**The biaxial strain in the (0001) plane at which LaYAl2O6 (R32) reaches a target strain normal to the plane**

At which biaxial strain in the (0001) plane does the strain normal to the plane of LaYAl2O6 (R32) come to 1.3 %, within 0.1 %? Calculations with PBEsol in VASP are used to answer this. Calculations are available only at the following settings: -2.4, -1.2, +1.2 and +2.4 %.

At +1.2 %, the first run yields -0.6 %. It is known that a crystal that is stretched in a plane usually gets thinner across it. With the current value too low, the next run therefore uses -1.2 % and returns 0.6 %. On a straight line through the two latest runs, the target falls at about -2.6 %. At -2.4 %, the nearest setting, the value is 1.3 %. This is within the tolerance, and the search ends after three runs.